The Fermi velocity of HfTiCN (P4/mmm) as a function of biaxial strain in the (001) plane

I sought the biaxial strain in the (001) plane at which the Fermi velocity of HfTiCN (P4/mmm) comes to 6.579 ×10⁵ m/s with a tolerance of 0.010 ×10⁵ m/s, running PBE calculations in SIESTA at several settings. Calculations are available only at the following settings: 0, +0.75, +1.5 and +2.25 %.

I started the search at 0 %, where the value comes out as 6.726 ×10⁵ m/s. I began at one end of the range of settings, and the result there was too high. All remaining candidates lie on the opposite side, so the second run uses +1.5 %. It gives 6.580 ×10⁵ m/s. That is close enough to 6.579 ×10⁵ m/s, and the search is complete.